Among 10 titanium vacancies, we look for a defect formation energy of 4.680 eV, within 0.500 eV. One candidate at a time, r2SCAN calculations in the unnamed plane-wave code give the defect formation energy.

The table below lists the outward shift of the neighbours of each candidate from earlier calculations.

```
candidate,crystal structure,defect,mean outward shift of neighbours (Å)
HfTi2WO8,Cmm2,"Ti vacancy (site 1 of 2), cell of 23 atoms",0.183
TiTaAl2,C2/m,"Ti vacancy (next to 8 Al, 2 Ta and 2 Ti), cell of 35 atoms",-0.015
ZrHfTi4N6,C2/m,"Ti vacancy (site 1 of 2), cell of 23 atoms",0.090
HfTi3O8,Immm,"Ti vacancy (site 1 of 2), cell of 35 atoms",0.304
ZrTiN2,R-3m,"Ti vacancy, cell of 31 atoms",0.103
ZrTi2Ga4,I4/mmm,"Ti vacancy, cell of 27 atoms",-0.067
ZrHf2TiO8,I-4,"Ti vacancy, cell of 47 atoms",0.163
BaSr2Ti3O9,P-3m1,"Ti vacancy (site 1 of 2), cell of 29 atoms",0.172
Ti4Al5Ag,P4/mmm,"Ti vacancy (site 2 of 2), cell of 39 atoms",-0.030
Ti4HgPbC2,P-6m2,"Ti vacancy (site 2 of 2), cell of 31 atoms",0.107
```

Earlier results for titanium vacancies suggest a rule of thumb. If the outward shift of the neighbours is larger, the defect formation energy is mostly higher as well, and this steers the search.

1. For the Ti vacancy in TiTaAl2, the first candidate, we get 2.370 eV.
2. The value falls short, and the Ti vacancy in ZrHfTi4N6 (outward shift of the neighbours 0.090 Å, which is larger) comes next, giving 3.249 eV.
3. From the last two points, a straight line gave about 0.261 Å for the outward shift of the neighbours at the target. The Ti vacancy in HfTi3O8, with 0.304 Å, was nearest among those left and gave 14.917 eV.
4. Fitting a straight line to the last two results gives about 0.116 Å for the outward shift of the neighbours. The closest candidate left is the Ti vacancy in Ti4HgPbC2 (0.107 Å), which yields 4.502 eV.

That makes this crystal the one we want, and we stop here.